# Finding the biaxial strain in the (110) plane that gives TiRu (CsCl type) a chosen Fermi velocity

At which biaxial strain in the (110) plane does TiRu (CsCl type) reach a Fermi velocity of 6.46 ×10⁵ m/s, within 0.02 ×10⁵ m/s? We answer this with PBEsol calculations in the unnamed code. Any run has to use one of -1.6, -0.8, 0, +0.8 and +1.6 %.

At 0 %, the first result is 6.64 ×10⁵ m/s. The value is above the target. With only one point, the direction is unclear, so we try +0.8 % and get 6.56 ×10⁵ m/s. From a straight line through the two latest results, the target should lie near +1.80 %. The closest setting, +1.6 %, gives 6.47 ×10⁵ m/s. This lies within the tolerance of the target, so the search ends after three runs.